Among 12 crystals that contain scandium, we look for one with a formation energy of -1.60 eV/atom within 0.10 eV/atom, calculating the formation energy with r2SCAN in GPAW for one candidate at a time.

Previous calculations already determine the mean nearest-neighbour distance for every candidate, which the table summarises.

| candidate | mean nearest-neighbour distance (Å) |
|---|---|
| ScAlN2 (P-4m2) | 1.97 |
| YScSi2O7 (C2) | 1.73 |
| Ba2ScNbO6 (Fm-3m) | 2.19 |
| ScHfGa4 (Pmmm) | 2.63 |
| YScIn2N4 (Cm) | 2.29 |
| ScAl8Cu4 (I4/mmm) | 2.60 |
| Sc3AgAs2Te2 (P-4m2) | 2.69 |
| RbScSe2 (R-3m) | 2.91 |
| YScIn2N4 (P4mm) | 2.27 |
| ScZn4AlO7 (P6_3/mmc) | 1.95 |
| YScGaN3 (P3m1) | 2.25 |
| ScAg3Cl4F2 (I4/mmm) | 2.32 |

Among crystals that contain scandium, a larger mean nearest-neighbour distance mostly goes with a higher formation energy, according to earlier results. The search uses this to pick the next candidate.

The search starts at YScIn2N4 (P4mm), whose formation energy is -0.97 eV/atom.

To bring the result down, we take a crystal with a smaller mean nearest-neighbour distance, namely ScAlN2 at 1.97 Å. Its result is -1.61 eV/atom.

The value lies within the tolerance, so this is the crystal in question and no further candidates need checking.